I sought the biaxial strain in the (110) plane at which the volume per atom of Ti (fcc) reaches 17.656 Å³ within 0.060 Å³, using EAM calculations in LAMMPS. Calculations can be carried out only at the following settings: -3, -1.5, 0, +1.5 and +3 %.

The first run, at 0 %, gave 17.847 Å³. The value obtained so far was too high. Since stretching a crystal usually gives it more volume, I chose -1.5 % as the next setting, which gave 17.527 Å³. No available setting reached the target. The neighbouring settings -1.5 % and 0 % gave results on either side of 17.656 Å³, but neither fell within the tolerance. The closer of the two was -1.5 %, with 17.527 Å³, and a linear interpolation between them places the target at about -0.9 %.